At which share of W replaced by Mo does the lattice parameter c of WC (WC type) come to 2.831 Å, within 0.001 Å? Calculations with PBE, run in GPAW, are used to settle this. The available settings are 0, 33.3, 66.7 and 100 %, and runs at any other setting are not possible.

The first run, at 0 %, gives 2.846 Å.

With the starting setting at the edge of what is available and its result above the target, the search can only proceed in one direction. It moves to 66.7 %, where the calculation returns 2.831 Å.

The result is within the tolerance, so the workflow accepts it and stops the search.